Target Fermi velocity of MgZrBi2 (R-3m) and the corresponding strain along [0001] under uniaxial stress

We require the strain along [0001] under uniaxial stress that brings the Fermi velocity of MgZrBi2 (R-3m) to 4.96 ×10⁵ m/s (tolerance 0.01 ×10⁵ m/s). Runs were made with VASP 6.6.1 at the PBEsol level. For this study, calculations are possible at -1, -0.5, 0, +0.5 and +1 % and at no other setting.

A first calculation at 0 % yields 4.91 ×10⁵ m/s. This is too low, and a single run does not show which way to go, so a second run was made at +1 %. It gives 4.82 ×10⁵ m/s.

A straight line through the last two runs reaches the target at about −0.56 %. The nearest available setting is −0.5 %, which gives 4.96 ×10⁵ m/s. This meets the target of 4.96 ×10⁵ m/s within tolerance. The search is complete after three runs.